Searching crystals that contain aluminium for a chosen effective electron mass

Here we look for a crystal with an effective electron mass of 0.24 mₑ, within 0.02 mₑ, among 9 crystals that contain aluminium. One candidate at a time is calculated with rSCAN using GPAW. Before these calculations, the crystal structures had been relaxed with PBE. Here is the band gap of every candidate, taken from earlier calculations:

\begin{tabular}{lrr}
\hline
candidate & structure & band gap (eV) \\
\hline
Al2SbAs & Pmn2\_1 & 1.206 \\
Al5BP6 & Cm & 1.315 \\
Al4As3P & P-43m & 1.712 \\
AlIn2As2P & Cm & 0.885 \\
AlGaCu2Se4 & I-4 & 0.762 \\
Li2Al2SiGe3O12 & P1 & 4.279 \\
LaLuAl2O6 & R3 & 5.669 \\
AlGa4InAs6 & C222 & 0.692 \\
Al4Sb2AsP & Pm & 0.976 \\
\hline
\end{tabular}

Since earlier results for crystals that contain aluminium show that a larger band gap mostly comes with a larger effective electron mass, the band gap gives us a hint about where to look.

First on the list is Al2SbAs, which gives an effective electron mass of 0.36 mₑ.

The value lies above the target. A crystal with a smaller band gap is therefore next: Al4Sb2AsP, whose band gap is 0.976 eV. It gives 0.35 mₑ.

Because the result is too high, we choose AlIn2As2P, whose band gap of 0.885 eV is smaller. Its result is 0.07 mₑ.

After three runs, it is time to take stock. The rule behind the search, together with the results we have, places the wanted band gap between 0.885 eV and 0.976 eV. No candidate that is still untried lies in that range. Of everything computed, Al4Sb2AsP came nearest, at 0.35 mₑ.